### Finding the biaxial strain in the (0001) plane that gives AlInAsP (R3m) the wanted band gap

For AlInAsP (R3m), we want the biaxial strain in the (0001) plane at which its band gap equals 0.704 eV within 0.005 eV. Runs with PBEsol in the unnamed code settle this. Only the settings 0, +1, +2 and +3 % were available for the calculations.

Our first run is at 0 %, and it comes out at 0.755 eV.

With the first run at an extreme setting and its value too high, every remaining setting lies on one side of it. Of these, we take +1 % next, and it gives 0.738 eV.

The straight line through the last two points meets the target at roughly +3.0 %. At +3 %, the closest available setting, the result is 0.663 eV.

A straight line through the last two runs reaches the target at about +1.9 %. The nearest available setting is +2 %, which gives 0.706 eV.

That is close enough to the target of 0.704 eV, and the search stops after four runs.